# Search over pressure for the target density of BaZrAl2O6 (P4/mmm)

We looked for the pressure at which the density of BaZrAl2O6 (P4/mmm) comes to 6.6 g/cm³, allowing a tolerance of 0.1 g/cm³. Each run used PBEsol in Quantum ESPRESSO. Bear in mind that we can only look at 0, 5, 10 and 20 GPa, since those are the settings for which runs can be done here.

Starting from 0 GPa, the first result is 6.1 g/cm³.

The value so far is too low. Since pressure raises the density, the next setting to try is 10 GPa, which gives 6.3 g/cm³.

From the last two runs, a linear estimate places the target at about 25.0 GPa. At 20 GPa, the closest available setting, the result is 6.6 g/cm³.

This is within the tolerance of the target, so the search stops here after three runs.